Which of 11 point defects in crystals that contain nitrogen has a maximum gap near the Fermi level of 1.31 eV, within 0.07 eV? To find out, the maximum gap near the Fermi level is calculated with PBEsol in VASP, one candidate at a time. For every candidate, the distance to the site's neighbours is known from previous calculations, as the following table shows.

| candidate | crystal structure | defect | mean distance to neighbours (Å) |
|---|---|---|---|
| YN | rock salt | Ti-doped, cell of 32 atoms | 2.28 |
| Si3Ge3N8 | Imm2 | B-doped, cell of 28 atoms | 1.99 |
| Sc4In3N7 | C2/m | O-doped, cell of 28 atoms | 2.33 |
| Al2Ga3N5 | Cm | 10% O | 2.00 |
| YScInN3 | P3m1 | Ti-doped, cell of 24 atoms | 2.20 |
| Si2GeN4 | Imma | Al-doped, cell of 28 atoms | 1.96 |
| Al4GaN5 | R3m | Ge-doped, cell of 40 atoms | 1.88 |
| Y3Sc2InN6 | P2/m | Sr-doped, cell of 24 atoms | 2.52 |
| Al2Ga3InN6 | P-4m2 | Cd-doped, cell of 48 atoms | 2.19 |
| GaAlN2 | P3m1 | O-doped, −2% biaxial strain in the (0001) plane, cell of 36 atoms | 1.97 |
| YAlN2 | R-3m | Mg-doped, cell of 28 atoms | 2.28 |

Among point defects in crystals that contain nitrogen, the distance to the site's neighbours and the maximum gap near the Fermi level tend to move in opposite directions in earlier results, so a larger distance to the site's neighbours points to a smaller maximum gap near the Fermi level. This helps decide where to look.

The first candidate is Ti-doped YScInN3, and its maximum gap near the Fermi level comes out at 0.80 eV.

Being too low, the result points towards a smaller distance to the site's neighbours, so Al2Ga3N5 with 10% O is tried next. Its distance to the site's neighbours is 2.00 Å, and it yields 2.10 eV.

Drawing a straight line through the two latest results suggests a distance to the site's neighbours of roughly 2.12 Å. The nearest remaining candidate is Cd-doped Al2Ga3InN6, at 2.19 Å, which yields 1.27 eV.

This is within the tolerance of the target value, so this crystal is the answer.